## Determination of the biaxial strain in the (100) plane that gives Mo4SeS7 (Cm) the required in-plane stress

Calculations with r2SCAN+D3(BJ) in VASP are carried out at several settings of biaxial strain in the (100) plane in order to determine where the in-plane stress of Mo4SeS7 (Cm) reaches 2.218 GPa, within 0.500 GPa. Calculations are available only at the following settings: -1.6, -0.8, +0.8 and +1.6 %.

Starting at +1.6 %, the value obtained is 4.267 GPa.

With the value too high, the relation that more stretching needs more tensile stress determines the side on which to continue. The run at -0.8 % returns -2.323 GPa.

A linear estimate based on the last two results places the target near +0.85 %. The run is made at the closest available setting, +0.8 %, and yields 2.192 GPa.

The deviation from 2.218 GPa is within the tolerance. The search is therefore complete after three runs.